Our question: which of 17 crystals that contain silicon has a formation energy of −2.248 eV/atom, within 0.100 eV/atom? We calculate the formation energy for one candidate at a time, with LDA in VASP.

Earlier calculations give the volume per atom of each candidate. They are listed below.

| candidate | structure | volume per atom (Å³) |
|---|---|---|
| W2MoSi5Ge | Fmm2 | 13.45 |
| SiSnCO6 | P2 | 12.57 |
| Si3Sn | P3m1 | 22.89 |
| TiTaSi4 | F222 | 13.87 |
| GaSi3 | Fm-3m | 15.03 |
| Co3Ni2Si10 | C2/m | 12.42 |
| SiGeO4 | Cmmm | 8.44 |
| WMoSi2Ge2 | P4mm | 13.91 |
| Hf3SiO8 | Immm | 10.94 |
| Ta3VSi4 | Pmm2 | 14.76 |
| LiCoIrSi | F-43m | 10.82 |
| CoNiSi2 | P4mm | 10.95 |
| SiGeSn2O8 | Immm | 10.14 |
| PdWSi | P-62m | 13.93 |
| ZrTi3Si4 | Pmmm | 14.69 |
| CoNiSi4 | R-3m | 12.45 |
| Zn4Si3GeN8 | P-4 | 10.26 |

For crystals that contain silicon, past results show a trend. When the volume per atom is larger, the formation energy is mostly higher as well. We let this guide the search.

1. The first candidate is PdWSi. Its formation energy comes out at −0.251 eV/atom.
2. Since the value exceeds the target, the next candidate should have a smaller volume per atom. This is SiGeO4, at 8.44 Å³, which yields −2.608 eV/atom.
3. From a straight line through the last two results, we expect the target near a volume per atom of 9.28 Å³. Among those left, SiGeSn2O8 is nearest, with 10.14 Å³. There we get −2.252 eV/atom.

This crystal meets the target, −2.248 eV/atom, and we stop after three runs.